Reaching a target minimum direct gap in CaTi2PbSO5 (Amm2) by adjusting the pressure

Which pressure gives CaTi2PbSO5 (Amm2) a minimum direct gap of 1.837 eV, within 0.002 eV? Calculations with PBE, carried out in CP2K, settle this. The accessible settings are limited to 0, 2.5, 5 and 10 GPa.

Starting at 0 GPa, the calculation returns 1.842 eV.

The opening run, at an outermost setting, returned a value above the target. All remaining candidates lie on one side of it. The search continues with 5 GPa, which gives 1.767 eV.

The results at 0 GPa and 5 GPa bracket the target. A run at 2.5 GPa, which lies between them, gives 1.836 eV.

With 1.836 eV at 2.5 GPa, the target is met. The search ended after three runs.